The question: at which pressure does the density of MgZn2Cd2S5 (R3m) reach 4.33 g/cm³, within 0.02 g/cm³? Calculations with WC in SIESTA 5.4.2 answer it. Runs are available only at 0, 2, 4 and 6 GPa.

First run: at 0 GPa, the result is 4.01 g/cm³. So far the value is too low. We know that pressure raises the density. The search therefore moves to 2 GPa. The result is 4.13 g/cm³. A linear estimate from the last two runs points to about 5.3 GPa. The closest setting we can use is 6 GPa. The result there is 4.34 g/cm³. With 4.34 g/cm³ at 6 GPa, the target of 4.33 g/cm³ is met. The search ends after three runs.